Using UPET 0.3.1 and PET-OMAD-S, the Young's modulus of 15 crystals of two elements is calculated candidate by candidate until one reaches 203.95 GPa within 9.00 GPa. From earlier calculations we already have the volume per atom for every candidate:

```
candidate     structure  volume per atom (Å³)
V2B           CdI2 type                 11.09
Al2Pd      antifluorite                 17.03
SrSi2            P6/mmm                 22.09
AlAs               Pa-3                 20.98
NbC           rock salt                 11.03
RbO2             I4/mmm                 18.86
LiAg           I4_1/amd                 15.51
Li5Mg3             Cmmm                 19.89
CuW              P4/nmm                 13.86
Mg2Al5             C2/m                 17.72
HfSi               Cmcm                 16.71
Mg3Ag13            P4mm                 16.84
BiF3          ReO3 type                 23.12
ReMo          CsCl type                 14.99
AlAs           wurtzite                 22.89
```

Earlier results for crystals of two elements show that those with a larger volume per atom mostly have a lower Young's modulus. This guides the choice of the next candidate. For Al2Pd, the first candidate, the result is 119.28 GPa. As the value falls short of the target, the next candidate should have a smaller volume per atom. This is CuW, at 13.86 Å³, which gives 195.50 GPa. Since this crystal meets the target, the search is complete after two runs.